Finding the biaxial strain in the (001) plane that gives YSc2InN4 (P2/m) a wanted mean nearest-neighbour distance

At which biaxial strain in the (001) plane does the mean nearest-neighbour distance of YSc2InN4 (P2/m) reach 2.3047 Å, within 0.0020 Å? To answer this, calculations with r2SCAN in VASP 6.6.1 are run at several settings. A run is possible at each of 0, +1.2, +2.4 and +3.6 %, and these are the only settings we can use.

The search opens with a run at 0 %, and the result is 2.2922 Å. The result up to this point is too low. It is known that stretching a crystal usually moves its atoms apart, so the setting has to be shifted accordingly, and with +2.4 % the calculation gives 2.3197 Å. A straight line through the last two runs reaches the target at about +1.1 %. The nearest available setting is +1.2 %, and there the result is 2.3059 Å. The result is close enough to the target value of 2.3047 Å to fall within the tolerance, and the search is complete after three runs.